Calculations with PBE, carried out in VASP, are used to find the biaxial strain in the (0001) plane that brings the minimum optical phonon frequency of MgSnN2 (P3m1) to 119 cm⁻¹, within 1 cm⁻¹. Calculations are available only at the following settings: -3, -2, -1 and 0 %.

The first run, at 0 %, gives 129 cm⁻¹.

Too high a value at the very first setting, which lies at one end of the range, leaves settings on one side only. Of these, −2 % is tried next and gives 119 cm⁻¹. With that, the result lies within the tolerance, and the search stops after two runs.